The bulk modulus of GaIn3Sb2As2 (Pmm2) is to be brought to 52.1 GPa, within 0.4 GPa, by adjusting the share of In replaced by Al. Each setting is calculated with PET-MAD-S 1.6 using UPET 0.3.1. Calculations are available only at the following settings: 0, 33.3, 66.7 and 100 %.

The search begins at 100 %, which gives 58.3 GPa. The search proceeds to 33.3 % and obtains 52.4 GPa. This follows from the first run, made at the edge of the range, having returned too high a value, which left only one side to explore. That is close enough to 52.1 GPa, and no further runs are made. In total two runs were needed.